At which pressure does the lattice parameter a of Al2O3 (R-3c) reach 4.744 Å, within 0.004 Å? This question is answered by calculations with PBEsol in VASP. Each run must use one of the following settings: 0, 5, 10 and 15 GPa.

Starting at 15 GPa, the value comes out as 4.691 Å. It is known that pressure usually shortens the lattice parameters. With the present value too low, the search therefore continues with 10 GPa, and the result is 4.717 Å.

The last two runs suggest, by a linear estimate, a setting of about 4.8 GPa. The closest one available is 5 GPa, and it yields 4.745 Å. The result falls within the tolerance, and the search stops after three runs.

All of the runs discussed so far are collected in the following table, in the order of execution.

```
pressure (GPa)  a (Å)
15              4.691
10              4.717
5               4.745
```